The search described below seeks the pressure at which In2CuAu4Sn (Pmm2) has a change in volume per atom of -8.8 %, within 0.5 %, with every run done with PET-OMat-S in UPET. Runs are available at 4, 8, 12 and 16 GPa and at no other settings, which means the setting in question can only be one of these.

The initial run is made at 16 GPa and gives -14.4 %. The first run sat at one end of the available settings, and its value came out too low. That left settings on one side only, so the search moved to 8 GPa, which gave -8.9 %. That is close enough to -8.8 % to fall within the tolerance, and no further runs were needed.